GaSb (zinc blende): isotropic strain required for a given pressure

Task: find the isotropic strain that brings the pressure of GaSb (zinc blende) to −3.2 GPa (tolerance 0.2 GPa). Method: PBEsol, program: the unnamed code. Admissible settings: -2.5, -2, -1.5, -1, +0.5, +1, +1.5, +2 and +2.5 %. No intermediate values can be computed.

First run: −2 %, result 3.6 GPa. With the value too high, the next setting is chosen on the side indicated by physics: compressing the lattice raises the pressure. This gives +0.5 %, with the result −0.7 GPa. Fitting a straight line to the last two runs gives roughly +1.95 %. The closest setting is +2 %, where the value is −2.7 GPa. A line through the last two points meets the target at about +2.38 %. The run at +2.5 %, the nearest setting, yields −3.2 GPa. This meets the target −3.2 GPa within the tolerance. The search ends, having taken four runs.